This search addresses the share of Sn replaced by Ni at which SnO (single layer) attains a mean nearest-neighbour distance of 2.29 Å (tolerance 0.02 Å), using SIESTA at the PBE level. The accessible settings were limited to 0, 25, 50, 75 and 100 %, and no intermediate values were considered.

At 25 %, a value of 2.03 Å is obtained. A value below the target is obtained, so a second point is required to establish the trend. At 0 %, 2.28 Å results. The search is concluded at 0 %, where 2.28 Å meets the target. Two runs were performed in total.